**Finding the share of P replaced by As that gives AlGa2In2P5 (Cm) a chosen bulk modulus**

Using SevenNet-l3i5 in SevenNet, we look for the share of P replaced by As at which AlGa2In2P5 (Cm) reaches a bulk modulus of 58.81 GPa, allowing a deviation of 0.50 GPa. The calculations can only be run at the following settings: 0, 40, 60, 80 and 100 %.

The first run, at 0 %, gives 63.77 GPa.

Since the first run, made at the end of the range, gave a value that was too high, every setting that could lower it lies on the same side. We take 40 % next and find 60.73 GPa.

A straight line through the last two runs reaches the target at about 65 %. The nearest setting available is 60 %, which gives 58.83 GPa.

With this value inside the tolerance, the search is complete after three runs.